**Finding the share of N replaced by C that gives TaN (WC type) a target lattice parameter c**

Target: a lattice parameter c of 2.89 Å for TaN (WC type), within 0.01 Å. The share of N replaced by C is varied. Runs use MACE-MPA-0 in MACE 0.3.16. Runs are available only at 0, 33.3, 66.7 and 100 %.

Run 1 at 33.3 % gives 2.86 Å.

The value is below the target. With one run the direction is not known, so the second run is at 100 %. Result: 2.89 Å.

That is close enough to 2.89 Å. Search done after two runs.